# Which strain along [111] under uniaxial stress gives C (diamond) the required uniaxial stress

The task is to find the strain along [111] under uniaxial stress at which the uniaxial stress of C (diamond) reaches 23.0 GPa, within 3.0 GPa. MACE-MPA-0 calculations in MACE 0.3.16 provide the answer. The setup permits calculations at -2.4, -1.2, +1.2 and +2.4 % and at no other settings.

Starting at +1.2 %, the result is 11.9 GPa. The current result is too low, and more stretching needs more tensile stress. The search therefore tries +2.4 % next and obtains 23.3 GPa. The target is met at +2.4 %, where the value is 23.3 GPa. The search uses two runs. Interpolating the results gives about +2.37 % for exactly 23.0 GPa.